## Search over the biaxial strain in the (001) plane for a target band gap of Si3Ge2SnN8 (Pm)

Calculations with PBE0@PBE in GPAW are used to find the biaxial strain in the (001) plane at which Si3Ge2SnN8 (Pm) has a band gap of 4.60 eV, to within 0.03 eV. Relaxation of the structures had been carried out beforehand with PBEsol. No settings other than 0, +1.2, +2.4 and +3.6 % were considered in the runs.

A first run at 0 % gives 4.72 eV. The first run was made at the extreme setting and gave a value that is too high, so only settings on one side remain. The next run, at +2.4 %, gives 4.40 eV.

A linear estimate from the last two runs places the target at about +0.9 %, so the nearest available setting, +1.2 %, is used. It gives 4.59 eV. The target is thus met within the tolerance after three runs.

The runs are summarised in the following table, in the order in which they were carried out.

| strain (%) | band gap (eV) |
|---|---|
| 0 | 4.72 |
| 2.4 | 4.40 |
| 1.2 | 4.59 |